# Finding the biaxial strain in the (110) plane that gives RbCl (CsCl type) the wanted band gap

Using PBEsol in Quantum ESPRESSO, we look for the biaxial strain in the (110) plane at which the band gap of RbCl (CsCl type) equals 4.886 eV to within 0.005 eV. Keep in mind that calculations are available only at -1, -0.5, 0, +0.5 and +1 %, so the answer has to be one of these settings.

A first run at 0 % gives 4.955 eV.

Too high. To learn which direction helps, we make a second run at -0.5 % and obtain 4.971 eV.

The direction was wrong. On the other side, at +0.5 %, we find 4.919 eV.

A straight line through the last two runs reaches the target at about +1.13 %. The nearest available setting is +1 %, which gives 4.884 eV.

That is close enough to the target of 4.886 eV, and the search ends after four runs.